YSc2Al2N5 (R3m): finding the biaxial strain in the (0001) plane that gives a wanted mean nearest-neighbour distance

We looked for the biaxial strain in the (0001) plane at which the mean nearest-neighbour distance of YSc2Al2N5 (R3m) comes to 2.1653 Å, allowing a tolerance of 0.0020 Å. Each run used SevenNet-0 in SevenNet 0.13.0. Bear in mind that we can only look at -3, -2, -1 and 0 %, since those are the settings for which runs can be done here.

A first calculation at 0 % yields 2.1930 Å. The value so far is too high. Since stretching a crystal usually moves its atoms apart, the next setting to try is -1 %, which gives 2.1820 Å. That moved toward the target without reaching it. Going further, to -3 %, gives 2.1610 Å. Because the target lies between what -3 % and -1 % gave, we chose -2 %, which sits between the two, and got 2.1713 Å. The search ends without a match. Settings -3 % and -2 % sit next to each other and bracket the target of 2.1653 Å, yet both miss it by more than the tolerance. Of the two, -3 % comes closest at 2.1610 Å, and linear interpolation puts the target at roughly -2.6 %.